# The biaxial strain in its plane at which GaTe (single layer) reaches a chosen minimum direct gap

The target is a minimum direct gap of 1.937 eV for GaTe (single layer), with a tolerance of 0.040 eV, and the setting to be varied is the biaxial strain in its plane. The calculations are done with PBEsol in VASP 6.6.1. For this question, the available settings are -2.4, -1.2, 0, +1.2 and +2.4 %. Runs at any setting in between cannot be made.

The first calculation, at +1.2 %, gives 1.692 eV.

The result so far is too low, but with only one point the direction of change is not yet known. A second run at +2.4 % gives 1.452 eV.

A straight line through the last two results reaches the target at about 0.0 %. The nearest available setting is 0 %, which gives 1.962 eV.

This result lies close enough to the target, so no further runs are needed.